# Picking out one of the crystals of space group P3 that contain oxygen by its minimum direct gap

The search covers 13 crystals of space group P3 that contain oxygen, looking for a minimum direct gap of 2.414 eV within 0.100 eV, and each candidate is calculated individually with r2SCAN in GPAW. For all candidates the mean atomic mass is known in advance, as shown in the following table.

```
candidate,mean atomic mass (u)
HfSi2GeO8,36
HfSi2PbO8,47
HfSi2CO8,31
ZrSi3O8,25
Si3SnO8,28
Si2GePbO8,39
Ti2GeSnO8,35
ZrSi2GeO8,29
HfTiSi2O8,34
Ba2SrSi6N2O12,33
TiSi3O8,22
Si3CO8,19
Si3GeO8,24
```

For crystals of space group P3 that contain oxygen, earlier results show that the minimum direct gap is mostly smaller where the mean atomic mass is higher, so the search follows that trend.

Starting with Si3SnO8, the calculation gives 4.251 eV.

As the result lies above the target, the search continues with HfSi2GeO8, where the mean atomic mass is higher at 36 u, and obtains 5.309 eV.

For HfSi2GeO8 the value went the wrong way despite the rule of thumb, which shows that the mean atomic mass alone does not decide the outcome. Even so, the search goes on. Being too high, this calls for a candidate with a mean atomic mass that is higher. HfSi2PbO8, at 47 u, gives 2.392 eV.

This is the one we were after, which ends the search after three runs.